This search determines which of 13 crystals of three elements reaches a mean nearest-neighbour distance of 2.47 Å within 0.05 Å. The mean nearest-neighbour distance is obtained with PET-MAD-S 1.6 in UPET 0.3.1, for one candidate per run. The following table gives the mean atomic mass of every candidate, which is available in advance.

```
candidate  structure  mean atomic mass (u)
LaZnAg         P-6m2                104.05
TaNb4C5         Amm2                 61.26
GaAlN2          C2/m                 31.18
In4Sb3P        P-4m2                106.94
ScGaP2         P-4m2                 44.16
Nb2MoO8         Cmm2                 37.25
HfSi5N8           Pm                 30.78
ZrTiGe2         Pmmn                 71.09
MgZn2Se3        P3m1                 65.33
HfSn3O8         P2/m                 55.22
Ge2SnN4       P2_1/m                 45.71
Na2AlIn        I-4m2                 46.95
YZrHf2         P-6m2                134.28
```

In earlier results for crystals of three elements, crystals with a higher mean atomic mass mostly also had a larger mean nearest-neighbour distance, and this is used to direct the search.

Starting with Nb2MoO8, the calculation yields a mean nearest-neighbour distance of 1.83 Å. The value is too low. ZrTiGe2, with its higher mean atomic mass of 71.09 u, is calculated next and yields 2.66 Å. Linear estimate: target at mean atomic mass ≈ 63.34 u. Nearest remaining candidate: MgZn2Se3, mean atomic mass 65.33 u. Result: 2.47 Å. This crystal meets the criterion, which concludes the search.